At which biaxial strain in the (010) plane does the effective hole mass of Mo2Se3S (Imm2) reach 1.02 mₑ, within 0.01 mₑ? Calculations with rev-vdW-DF2 in VASP 6.6.1 answer this. We are restricted to the settings -1, 0, +1 and +2 %, since these are the only ones for which calculations can be run.

Starting at 0 %, we find 0.94 mₑ. The value is too low. Since one run alone does not show which way to go, we make a second at +1 %, which gives 0.87 mₑ. A linear estimate from the last two runs places the target near -1.1 %. We take the nearest available setting, -1 %, and obtain 1.02 mₑ. The target of 1.02 mₑ is thus met within the tolerance, and the search ends.